The aim is to find the biaxial strain in the (001) plane at which WB4 (Immm) has a strain normal to the plane of 0.169 % to within 0.030 %, using PBEsol in the unnamed plane-wave code. Calculations can only be run at the following settings: -1.5, -0.75, +0.75 and +1.5 %.

The first run, at +1.5 %, gives -0.326 %. A crystal that is stretched in a plane usually gets thinner across it, as is well established. With the value too low, the search moves to +0.75 % and obtains -0.163 %. The last two points, joined by a straight line, meet the target at about -0.78 %. We used -0.75 %, the nearest setting, which gives 0.165 %. This is close enough to 0.169 %, and the search ends after three runs.